Search over pressure for the target band gap of MgF2 (rutile)

At what pressure does the band gap of MgF2 (rutile) reach 7.282 eV, within 0.020 eV? Calculations with PBEsol in VASP were used to find out. Calculations are available only at the following settings: 0, 2, 4 and 6 GPa.

The search begins at 0 GPa, which gives 6.915 eV. The first run sat at one end of the available settings and its value came out too low. That leaves only the settings on one side, so the next run uses 4 GPa, which gives 7.160 eV. From the last two runs, a linear estimate places the target at about 6.0 GPa. At 6 GPa, the closest available setting, the result is 7.271 eV. That is close enough to the target of 7.282 eV, and the search ends.